Our target is an ionisation energy of 5.477 eV, with a tolerance of 0.080 eV. The candidates are 9 films with (010) faces. We compute their ionisation energies one by one with vdW-DF-cx in SIESTA 5.4.2. Before these calculations, all structures had been relaxed with PBE. Before starting, we collect the band gap of each candidate. These results come from earlier calculations and appear in the table below.

| candidate | crystal structure | film | band gap (eV) |
|---|---|---|---|
| TaAlN2O(010) | Cc | 6.1 Å | 1.34 |
| Ga2SbAs(010) | Pmc2_1 | 14.6 Å | 0.24 |
| Cd5Se2S3(010) | Cm | 6.4 Å | 1.78 |
| GaIn3Sb4(010) | Cm | 11.5 Å | 0.53 |
| RbKLa2Te4(010) | C2/m | 4.7 Å | 2.38 |
| Ta2O5(010) | Cmmm | 19.7 Å | 0.82 |
| MgZn4CdO6(010) | Cm | 10.0 Å | 1.45 |
| Si2N2O(010) | Cmc2_1 | 5.5 Å | 2.52 |
| Sc5InN6(010) | Cmmm | 20.5 Å | 0.34 |

We can use a trend found in earlier results for films with (010) faces. In these crystals, the ionisation energy is mostly higher where the band gap is larger. That guides our choice. A first calculation for Cd5Se2S3(010) yields an ionisation energy of 5.731 eV. We are above the target. We therefore move to a smaller band gap. The candidate MgZn4CdO6(010) has 1.45 eV and gives 6.396 eV. The rule of thumb fails for MgZn4CdO6(010). Its result lies further from the target. The band gap is only a rough guide, and we continue. We are above the target. We therefore move to a smaller band gap. The candidate GaIn3Sb4(010) has 0.53 eV and gives 4.472 eV. A linear estimate from the last two results suggests a band gap of about 1.01 eV. Among those left, Ta2O5(010) is nearest, at 0.82 eV. Its result is 5.529 eV. This is within the tolerance. So this crystal is the one we were looking for.